Biaxial strain in the (110) plane as a control on the in-plane stress of Ti2Ta2NbCo5 (P4/mmm)

Using PBE in VASP, we look for the biaxial strain in the (110) plane that brings the in-plane stress of Ti2Ta2NbCo5 (P4/mmm) to 4.1 GPa, allowing a tolerance of 0.5 GPa. Calculations are available only at the following settings: -3, -1.5, +1.5 and +3 %.

At +1.5 %, the initial run returns 2.2 GPa.

The current value is too low, and the physics offers a clear guide here: more stretching needs more tensile stress. Following this, the search turns to +3 %, where the value is 4.2 GPa.

This meets the target of 4.1 GPa within the tolerance, which concludes the search after two runs.